Calculations with PBEsol in VASP are run on 11 crystals of space group P-1 in turn. The aim is a volume per atom of 10.7 Å³. The tolerance is 0.5 Å³.

The search uses the known mean atomic mass of each candidate, given below.

```
candidate    mean atomic mass (u)
Sn3Te2S2                     96.5
Ag2PbP2O7                    49.7
LiHC2O2                      10.7
Li9Al4                       13.1
SiGe2SnO8                    35.0
Rb4GeO4                      53.2
Al2SiO5                      20.3
Pt2Te3Se                    142.0
Zr2SiSnO8                    38.1
La4Sc3InO12                  49.9
ZrGe2SnO8                    40.3
```

Among crystals of space group P-1, a higher mean atomic mass mostly goes with a larger volume per atom. The search uses this to choose the next candidate.

1. Candidate one is Sn3Te2S2. It yields 28.4 Å³.
2. The value exceeds the target. A crystal with a lower mean atomic mass is chosen next: Li9Al4, at 13.1 u. It gives 16.3 Å³.
3. The result lies above the target. The search moves to a lower mean atomic mass. The next candidate is LiHC2O2, with 10.7 u. It yields 9.7 Å³.

No crystal meeting the target of 10.7 Å³ was found. The search rule and the computed results narrow the mean atomic mass to the range from 10.7 u to 13.1 u. None of the candidates not yet computed lies within that range. The closest computed value was 9.7 Å³, for LiHC2O2.